**Searching crystals that contain nitrogen for a target maximum zone-centre phonon frequency without LO shift**

Which of 8 crystals that contain nitrogen reaches a maximum zone-centre phonon frequency without LO shift of 374 cm⁻¹, within 9 cm⁻¹? We answer by computing candidates in turn with HSEsol in the unnamed plane-wave code.

For each candidate, the volume per atom is known from previous calculations. These values are shown below.

```
candidate,structure,volume per atom (Å³)
CuBC4N4,P-43m,15.6
Y3CuN,Pm-3m,20.8
Zr2N,CdI2 type,16.0
Y3ZnN,Pm-3m,21.2
Hf2N,CdI2 type,15.2
Y3MgN,Pm-3m,22.7
Y3CdN,Pm-3m,21.9
NbN,WC type,10.5
```

The choice of candidates follows a trend in earlier results for crystals that contain nitrogen. There, a larger volume per atom mostly comes with a lower maximum zone-centre phonon frequency without LO shift.

We compute NbN first and obtain 578 cm⁻¹. The result is too high. We therefore pick a crystal with a larger volume per atom: Hf2N, at 15.2 Å³. It gives 529 cm⁻¹. This exceeds the target. The next candidate has a larger volume per atom. We choose Zr2N, with 16.0 Å³, which yields 527 cm⁻¹. The value lies above the target, so we move to a larger volume per atom. Y3CuN has 20.8 Å³ and gives 378 cm⁻¹. This crystal is therefore the one sought, and the search ends.